**Tuning the density of Ba3BPO3 (P6_3/mmc) by biaxial strain in the (0001) plane**

Target: density of 4.541 g/cm³ for Ba3BPO3 (P6_3/mmc), within 0.008 g/cm³. Setting to vary: biaxial strain in the (0001) plane. Calculations with r2SCAN in the unnamed plane-wave code. Settings are limited to -1, 0, +1 and +2 %. Other values cannot be run.

First run at 0 %: 4.646 g/cm³. Value too high at this point. Stretching a crystal usually lowers its density, so we try +1 % next. The run gives 4.594 g/cm³. From a straight line through the last two results: about +2.0 %. Nearest setting, +2 %, gives 4.540 g/cm³. This meets the target of 4.541 g/cm³. Done after three runs.